## Finding the biaxial strain in the (0001) plane that gives AlAsO4 (P3_121) a chosen density

For AlAsO4 (P3_121), the question is which biaxial strain in the (0001) plane brings the density to 3.06 g/cm³, within 0.01 g/cm³. Runs with PBE in VASP settle it. Calculations are available only at the following settings: 0, +1, +2 and +3 %.

At 0 %, the starting point, the result is 3.15 g/cm³.

The value so far is too high. Since stretching a crystal usually lowers its density, the next setting lies on the side that corrects this, and it is +1 %. It gives 3.10 g/cm³.

A straight line through the last two runs reaches the target at about +1.8 %. The nearest setting available is +2 %, which gives 3.05 g/cm³.

The result meets the target of 3.06 g/cm³ within the tolerance, which ends the search after three runs.